Adjusting biaxial strain in the (001) plane to reach a target mean nearest-neighbour distance in HfGa5Co (P4/mmm)

We want the biaxial strain in the (001) plane at which HfGa5Co (P4/mmm) has a mean nearest-neighbour distance of 2.5921 Å, to within 0.0008 Å. The runs below use optB88-vdW in SIESTA 5.4.2. Keep in mind that the calculations are available at -0.5, 0, +0.5 and +1 % and at no other settings.

We start at 0 %. This gives 2.5818 Å. At this point the result is too low. It is known that stretching a crystal usually moves its atoms apart. Following that, the next run uses +0.5 %, and the value there is 2.5872 Å. A linear estimate from the last two runs puts the target near +0.95 %. We run at +1 %, the closest available setting, and get 2.5925 Å. This falls inside the tolerance, so no further runs are needed. In total the search took three runs.